### Finding the pressure at which NiPdPt2Si4 (Pm) attains a chosen lattice parameter c

I sought the pressure at which the lattice parameter c of NiPdPt2Si4 (Pm) reaches 5.87 Å within 0.01 Å, using r2SCAN calculations in VASP 6.6.1. Calculations can be carried out only at the following settings: 0, 2, 4 and 8 GPa.

The initial calculation at 0 GPa resulted in 5.94 Å. It is known that pressure usually shortens the lattice parameters. As my value so far was too high, I moved to 4 GPa, where the calculation gave 5.90 Å. The last two runs, joined by a straight line, point to about 7.0 GPa. At 8 GPa, the closest available setting, I obtained 5.87 Å. This lies within the tolerance around the target of 5.87 Å, so I ended the search after three runs.